Target: a Young's modulus of 40 GPa, within 2 GPa, among 11 crystals of space group R3m that contain selenium. Candidates are computed in turn with PET-OMat-S in UPET. Each candidate's mean nearest-neighbour distance, taken from earlier calculations:

```
candidate     mean nearest-neighbour distance (Å)
Cd5Te4Se                                   2.8114
Hg5Te4Se                                   2.8320
In4CdP4Se                                  2.5787
Mg2Pb3Se2S3                                2.8475
MgPbTeSe                                   2.9508
Zn5TeSeS3                                  2.4067
MgHg4Te2Se3                                2.7348
BeCd4Te4Se                                 2.6878
Mg2Hg6Te6SeS                               2.7177
Sc2Ni2SnSe                                 2.5646
Al4CdAs4Se                                 2.4896
```

Since a larger mean nearest-neighbour distance has mostly meant a lower Young's modulus for crystals of space group R3m that contain selenium in earlier results, the next candidate is picked by its mean nearest-neighbour distance.

The first candidate, In4CdP4Se, gives 70 GPa.

The result is too high. Next comes MgHg4Te2Se3, whose mean nearest-neighbour distance is larger (2.7348 Å). It gives 36 GPa.

A straight line through the last two results puts the target at a mean nearest-neighbour distance of about 2.7164 Å. Of those left, Mg2Hg6Te6SeS comes nearest (2.7177 Å) and gives 35 GPa.

Moving away from the target, Mg2Hg6Te6SeS shows that mean nearest-neighbour distance is not the only factor. The search goes on. To go up, the next choice is BeCd4Te4Se, whose mean nearest-neighbour distance of 2.6878 Å is smaller. It gives 40 GPa.

That matches the target of 40 GPa, so this is the crystal sought, found after four runs.